This section records a search for the biaxial strain in the (0001) plane at which the density of WSe2 (P6_3/mmc) equals 9.003 g/cm³ to within 0.030 g/cm³. All runs used PBE+D3(BJ) in GPAW. My runs can be set up at 0, +1.2, +2.4 and +3.6 % and nowhere else.

My first run was at +2.4 %, and the result is 9.193 g/cm³.

The current value is too high. From physics, stretching a crystal usually lowers its density. The next setting is therefore +3.6 %, and there the value is 9.020 g/cm³.

This is within the tolerance, so I ended the search here.